This report tracks a search among 8 films that contain cadmium for a work function of 4.684 eV within 0.080 eV, using PBEsol in Quantum ESPRESSO 7.5, one candidate per run.

The table lists the mean nearest-neighbour distance of each candidate as obtained in earlier calculations.

| candidate | crystal structure | film | mean nearest-neighbour distance (Å) |
|---|---|---|---|
| ZnCdPt2(110) | – | 8 Å, Cd at the surface | 2.64 |
| Cd3Pd(111) | Cu3Au type | 7.2 Å | 2.85 |
| CdCuSe2(11-20) | R3m | 8.0 Å | 2.39 |
| LiCd(10-10) | R-3m | 3.5 Å | 2.84 |
| LaCd(110) | – | 11 Å, Cd at the surface | 3.27 |
| Cd3Cu2O5(001) | – | 12 Å, Cu at the surface | 2.19 |
| MgZn2CdO4(010) | Amm2 | 11.8 Å | 1.94 |
| InCd(110) | P4/nmm | 4.5 Å | 3.09 |

Earlier results show that for films that contain cadmium the mean nearest-neighbour distance and the work function mostly move in opposite directions: a larger mean nearest-neighbour distance, a smaller work function. The choice follows this rule.

1. The first calculation, for CdCuSe2(11-20), gives 5.472 eV.
2. This is too high, so next is a crystal with a larger mean nearest-neighbour distance: ZnCdPt2(110), with 2.64 Å. It gives 4.655 eV.

This is the crystal that was looked for, and the search ends.